The search ran over 12 crystals of three elements, looking for a minimum direct gap of 1.828 eV within 0.100 eV. Candidates were calculated one after another with RPBE+D3 in GPAW. All the crystal structures had been relaxed beforehand with PBE+D3(BJ), and those were the structures the calculations used. For every candidate the mean atomic mass was on hand from the start, listed in the table below.

| candidate | mean atomic mass (u) |
|---|---|
| GaInSe2 (P-6m2) | 85.6 |
| Al2SeS (P-3m1) | 41.2 |
| BiSbTe3 (R3m) | 142.7 |
| MgZnCl4 (P2/m) | 38.6 |
| CuSbS2 (Pnma) | 62.4 |
| ZnSnO2 (P4mm) | 54.0 |
| BiClO (P4/nmm) | 86.8 |
| Ga8SeS7 (P3m1) | 53.8 |
| In4Se3S (Pmn2_1) | 91.0 |
| AlB3N4 (Pmm2) | 14.4 |
| SiPbCl6 (C2) | 56.0 |
| BiIO (P4/nmm) | 117.3 |

The choice was guided by earlier results for crystals of three elements, where those with a higher mean atomic mass mostly had a smaller minimum direct gap.

Our first calculation was for MgZnCl4 and gave a minimum direct gap of 4.647 eV. Since the result was above the target, we moved to a higher mean atomic mass and took BiIO (117.3 u), which gave 1.916 eV. This was the crystal we wanted, so we stopped there.